## Finding a crystal with a given minimum optical phonon frequency among crystals that contain nickel

The aim is to find which of 9 crystals that contain nickel has a minimum optical phonon frequency of 70.31 cm⁻¹, within 4.00 cm⁻¹. The minimum optical phonon frequency is calculated with SevenNet-l3i5 in SevenNet 0.13.0, one candidate at a time.

Earlier calculations provide the volume per atom for every candidate. These values are collected in the following table.

<table>
<tr><th>candidate</th><th>structure</th><th>volume per atom (Å³)</th></tr>
<tr><td>Co2Ni3Si10</td><td>Immm</td><td>13.03</td></tr>
<tr><td>Co2NiPd3Si3</td><td>Pm</td><td>12.87</td></tr>
<tr><td>Co4NiRu3</td><td>Amm2</td><td>11.92</td></tr>
<tr><td>Al4CoNi2Pt</td><td>I4/mmm</td><td>12.73</td></tr>
<tr><td>MnCoNi3Pd3</td><td>Pmm2</td><td>12.94</td></tr>
<tr><td>FeNiPt2</td><td>P-6m2</td><td>13.57</td></tr>
<tr><td>NiPtRu2</td><td>P4/mmm</td><td>13.70</td></tr>
<tr><td>Mn3Co4Ni</td><td>Amm2</td><td>10.54</td></tr>
<tr><td>MnNiP2</td><td>P-3m1</td><td>12.53</td></tr>
</table>

Previous work on crystals that contain nickel indicates that a larger volume per atom usually accompanies a lower minimum optical phonon frequency. This relation helps decide which candidate to try next.

The search starts with MnCoNi3Pd3. Its calculated minimum optical phonon frequency is 91.98 cm⁻¹. To bring the value down toward the target, we move to a larger volume per atom with FeNiPt2, whose volume per atom is 13.57 Å³. Its result is 54.19 cm⁻¹. A straight line through the last two results puts the target at a volume per atom of about 13.30 Å³. Of the crystals left, Co2Ni3Si10 comes nearest (13.03 Å³), and it gives 71.63 cm⁻¹. This crystal is therefore the one that was looked for, and the search ends here.